### Searching among crystals of three elements for a prescribed Fermi velocity

There are 13 crystals of three elements to choose from, and the aim is a Fermi velocity of 12.014 ×10⁵ m/s, within 0.200 ×10⁵ m/s. Each candidate's Fermi velocity is computed separately at the r2SCAN+D3(BJ) level in GPAW. The crystal structures had previously been relaxed with PBEsol. The mean atomic mass is already known for every candidate and is listed in the following table.

```
candidate	structure	mean atomic mass (u)
InCuSn	I4mm	99
Li2AuSn	F-43m	82
AlGaAu	half-Heusler	98
LiInSe	P4/mmm	67
CdSnAs2	R-3m	95
Zn2HgSn	F-43m	113
CuAuSn2	P-3m1	124
Li2GaAu	F-43m	70
LiMgSn	half-Heusler	50
CuAgN	P-6m2	62
AlCuSn	I4mm	70
Li2AgSn	F-43m	60
Li2AuGe	F-43m	71
```

For crystals of three elements, previous results indicate that the Fermi velocity tends to be higher when the mean atomic mass is higher. This tendency informs which candidate is tried.

For Li2AgSn, the first crystal calculated, the Fermi velocity is 10.560 ×10⁵ m/s. As the result falls short of the target, the next candidate should have a higher mean atomic mass. Li2AuGe, with 71 u, yields 10.127 ×10⁵ m/s. The result for Li2AuGe has moved away from the target, contrary to the rule of thumb, so the mean atomic mass is evidently not all that matters. The search continues nonetheless. Being too low, the result points towards a higher mean atomic mass. The choice falls on CdSnAs2 (95 u), which gives 7.689 ×10⁵ m/s. With CdSnAs2, the value has moved in the wrong direction, so factors other than the mean atomic mass must play a part. The search goes on. The next candidate, CuAuSn2, has a higher mean atomic mass, namely 124 u, since the last result was too low. Its value is 12.082 ×10⁵ m/s. The target of 12.014 ×10⁵ m/s is matched to within the tolerance, and the search among the crystals stops here.